Here we go through 12 crystals of space group Amm2, calculating the minimum direct gap of one at a time with PBEsol in the unnamed code, until one reaches 0.7 eV within 0.1 eV.

Earlier calculations give the formation energy for every candidate, as listed here.

| candidate | formation energy (eV/atom) |
|---|---|
| Al2Ga2SbAs3 | −0.280 |
| K2TiWO6 | −2.443 |
| Ga4As3P | −0.331 |
| MgZn7O8 | −1.610 |
| Be7HgTe2Se6 | −0.578 |
| AlInB2P4 | −0.090 |
| In4AsP3 | −0.200 |
| MgZnH3F | −0.736 |
| NaLaZr2O6 | −3.214 |
| ZrHfPb2O6 | −2.546 |
| Ca5ZnO6 | −2.662 |
| SrNb6O16 | −2.788 |

For crystals of space group Amm2, earlier results suggest that as the formation energy rises, the minimum direct gap tends to fall. That helps in choosing which candidate to try.

The search begins with MgZnH3F. Its calculated minimum direct gap is 2.0 eV. Since the value is too high, we move to In4AsP3, which has a higher formation energy (−0.200 eV/atom). The result is 0.3 eV. From the last two results, a linear estimate suggests a formation energy of about −0.326 eV/atom. We take Ga4As3P, the nearest remaining crystal at −0.331 eV/atom, and get 0.7 eV. This crystal meets the target of 0.7 eV, so the search stops after three runs.